The question is which of 11 crystals of space group C222 has a formation energy of -0.4046 eV/atom, within 0.0200 eV/atom. The formation energy is calculated for one candidate at a time with r2SCAN in the unnamed code.

Earlier calculations provide the mean nearest-neighbour distance for every candidate. These values are given in the following table.

| candidate | mean nearest-neighbour distance (Å) |
|---|---|
| Ti2NbSi4Ge2 | 2.5671 |
| Ti2TaSi4Ge2 | 2.5643 |
| Ti3TaSi8 | 2.5295 |
| TiNb2Si6 | 2.5637 |
| W2MoSi6 | 2.5576 |
| AgAuSn8 | 2.8970 |
| In6SbAsP4 | 2.5973 |
| Ga8AuSb | 2.6292 |
| AlIn3Au2Sb6 | 2.7140 |
| TiPb2O6 | 1.9076 |
| Ti2VGe6 | 2.6241 |

For crystals of space group C222, the formation energy is mostly higher where the mean nearest-neighbour distance is larger, according to earlier results. This relation informs the selection.

Beginning with AgAuSn8, the calculation yields a formation energy of 0.0888 eV/atom. Because the result lies above the target, the choice falls on a crystal with a smaller mean nearest-neighbour distance, namely Ti3TaSi8 (2.5295 Å). The calculated value is -0.5191 eV/atom. On a linear estimate from the last two results, the target corresponds to a mean nearest-neighbour distance of about 2.5987 Å. The nearest remaining candidate is In6SbAsP4, with 2.5973 Å. It gives -0.3300 eV/atom. The straight line defined by the two most recent results reaches the target at a mean nearest-neighbour distance near 2.5706 Å. Accordingly, Ti2NbSi4Ge2 is calculated next, its mean nearest-neighbour distance of 2.5671 Å being the closest among those left. The result is -0.4620 eV/atom. The search is concluded without a match. On the basis of the results so far and the rule guiding the search, the desired crystal should have a mean nearest-neighbour distance between 2.5671 Å and 2.5973 Å, yet none of the untried candidates falls within that interval. The closest result was that of Ti2NbSi4Ge2, at -0.4620 eV/atom.